We search 13 crystals of space group P-3m1 for one with a maximum zone-centre phonon frequency without LO shift of 222.92 cm⁻¹. A deviation of up to 10.00 cm⁻¹ is accepted. Each candidate is calculated in turn with rVV10 in the unnamed code.

For each candidate, earlier calculations provide the bulk modulus. The table collects these values.

\begin{tabular}{lr}
\hline
candidate & bulk modulus (GPa) \\
\hline
In2GeBi2Te7 & 34 \\
Sc4GeTe7 & 33 \\
SnPb2I6 & 18 \\
CdSb4Te7 & 38 \\
Zn2Al2Se5 & 41 \\
PtSn3Se8 & 39 \\
PtSnS4 & 45 \\
Zr2Te3Se & 29 \\
GeBi2Sb2Te7 & 36 \\
Ga2CuS4 & 44 \\
Ga2Fe2O5 & 104 \\
Y2Ge2Te5 & 34 \\
CdGe2Br6 & 22 \\
\hline
\end{tabular}

Among crystals of space group P-3m1, a higher bulk modulus mostly goes with a higher maximum zone-centre phonon frequency without LO shift. Earlier results show this. We use it to choose the next candidate.

1. The search begins with Ga2Fe2O5, which gives 618.57 cm⁻¹.
2. This is above the target. A lower bulk modulus should help. Ga2CuS4 has a bulk modulus of 44 GPa, and its result is 408.18 cm⁻¹.
3. The value lies above the target. So the next candidate should have a lower bulk modulus. We take CdGe2Br6, whose bulk modulus is 22 GPa. The result is 203.74 cm⁻¹.
4. A straight line through the last two results puts the target at a bulk modulus of about 24 GPa. Among the remaining candidates, Zr2Te3Se comes nearest, at 29 GPa. It gives 218.64 cm⁻¹.

The value meets the target of 222.92 cm⁻¹. The search ends with this crystal.